It is to be determined at which share of Si replaced by C the lattice parameter a of Si (P4_32_12) is 3.754 Å, with a tolerance of 0.090 Å. r2SCAN calculations in VASP 6.6.1 are used for this. Runs are possible at 0, 33.3, 58.3, 75 and 100 % and at no other settings.

A first run was made at 58.3 %, giving 4.635 Å. A second run at 100 % was needed, because the value was too high and one run alone gives no direction. It yielded 3.799 Å. The result lies within the tolerance of the target, and no further runs are made. In total, two runs were required.